The task is to find, among 9 crystals that contain arsenic, a crystal whose minimum direct gap is 0.70 eV to within 0.04 eV. Each candidate is calculated separately using Quantum ESPRESSO with PBEsol. The following table lists the known mean atomic mass for each candidate.

```
candidate          mean atomic mass (u)
AlGaInAs3 (P3m1)                  72.72
Ga3InAs2P2 (Pmm2)                 66.97
AlIn5As3P3 (P3m1)                 76.56
AlIn4AsP4 (Imm2)                  68.51
MgSnAs2 (I-42d)                   73.21
LiAsCl6 (R-3)                     36.82
K2SnAs2S6 (P-3)                   49.01
Mg3As2 (P-3m1)                    44.55
Ga2AsP (P-4m2)                    61.34
```

Earlier results for crystals that contain arsenic show that those with a higher mean atomic mass mostly have a smaller minimum direct gap, and I used this to guide my choice.

I started with LiAsCl6. Its minimum direct gap comes out as 1.16 eV. The value is above the target. I therefore chose K2SnAs2S6, with its higher mean atomic mass of 49.01 u, and got 1.60 eV. Against the rule of thumb, K2SnAs2S6 took the result further from the target. The mean atomic mass is clearly not the only factor, and the search goes on. Since the result is too high, I moved to MgSnAs2, whose mean atomic mass is higher at 73.21 u. The result is 0.47 eV. Drawing a straight line through the two latest results suggests a mean atomic mass of roughly 68.28 u. The closest remaining crystal is AlIn4AsP4, at 68.51 u, which yields 0.70 eV. This crystal is the one that matches the target of 0.70 eV, so the search is complete.